The search concerned Ti3VO8 (Cm): at which share of Ti replaced by Hf would its lattice parameter c be 6.637 Å, within 0.020 Å? It was carried out with PBE in VASP. No settings other than 0, 33.3, 66.7 and 100 % could be used for the runs.

The first run, at 0 %, gave 6.586 Å.
A value that was too low came from the first run, which had used the outermost setting. This left settings on a single side, and the run with 33.3 % that came next gave 6.694 Å.
The results for 0 % and 33.3 %, two neighbouring settings, bracketed the target of 6.637 Å without either lying within the tolerance, so no setting was found. The closest result, 6.586 Å, came from 0 %. A linear estimate put the crossing at about 16 %.